**Screening of crystals of two elements by Fermi velocity**

Target: Fermi velocity of 12.3 ×10⁵ m/s, within 0.3 ×10⁵ m/s, among 13 crystals of two elements. Method PW91, program VASP 6.6.1, one candidate per run. Geometries: relaxed earlier with PBE.

Known mean atomic masses of the candidates:

```
candidate           mean atomic mass (u)
FeNi (R-3m)                           57
Pt2Si (I4/mmm)                       139
VAg3 (Cu3Au type)                     94
InBi (NiAs type)                     162
Fe2Ni (I4/mmm)                        57
FeCo (P2_1/m)                         57
CuPt (R-3m)                          129
NiSi (Pmmn)                           43
InAg3 (Cu3Au type)                   110
Ag3Au (Cu3Au type)                   130
AlNi (CsCl type)                      43
AgAu (P4/mmm)                        152
InBi (CsCl type)                     162
```

Previous results show that, for crystals of two elements, the mean atomic masses and Fermi velocities mostly rise together: a higher mean atomic mass goes with a higher Fermi velocity. The choice was made accordingly.

The first candidate is NiSi. Its Fermi velocity comes out as 5.7 ×10⁵ m/s.

Too low. Next is Ag3Au, whose mean atomic mass is higher (130 u). Result: 10.5 ×10⁵ m/s.

Below target, hence a candidate with a higher mean atomic mass: AgAu (mean atomic mass 152 u) gives 12.2 ×10⁵ m/s.

With this result the search ends, since this crystal is the one being looked for.